The question is at which biaxial strain in the (0001) plane the mean nearest-neighbour distance of Ga8AsP7 (R3) comes to 2.337 Å to within 0.001 Å. It is answered by calculations with PBEsol in VASP 6.6.1. Only the settings -2, -1, 0, +1 and +2 % are available for the calculations.

An initial run at +2 % returns 2.346 Å. At this stage the result is too high, and stretching a crystal usually moves its atoms apart. Setting 0 % is therefore run next. It gives 2.337 Å. This is within the tolerance, and the search ends.